### Strain along [010] under uniaxial stress as a route to a target minimum direct gap in Pb3TeSe2 (Immm)

The aim is to find the strain along [010] under uniaxial stress at which Pb3TeSe2 (Immm) has a minimum direct gap of 0.305 eV, within 0.007 eV. Each run is a PBE calculation in VASP. The search is limited to the settings -2.4, -1.6, -0.8 and 0 %, since runs are possible there and nowhere else.

The search starts at 0 %. The result is 0.443 eV.

The result of the first run, taken at an end of the available settings, is too high. This leaves the settings on one side only. With -0.8 %, the calculation gives 0.406 eV.

By a linear estimate from the last two runs, the target lies at about -2.98 %. The next run uses the nearest setting, -2.4 %, and gives 0.308 eV.

This is within the tolerance, and the search ends after three runs.